## The strain along [010] under uniaxial stress required for a prescribed volume per atom in HfSiGe2O8 (Cmmm)

I ask at which strain along [010] under uniaxial stress the volume per atom of HfSiGe2O8 (Cmmm) reaches 9.982 Å³, within 0.020 Å³, and answer this with PBEsol calculations in CP2K. The settings available to me were 0, +1.2, +2.4 and +3.6 %, and I have no results in between.

I begin at 0 %, where I find 9.893 Å³. At this point my result was too low. It is known that stretching a crystal usually gives it more volume, so the next setting I chose was +2.4 %, and it yielded 10.093 Å³. A linear estimate from the last two points gives about +1.1 %. I therefore run at +1.2 %, the nearest available setting, and get 9.989 Å³. The result agrees with 9.982 Å³ within the tolerance, which concluded the search. In total I made three runs.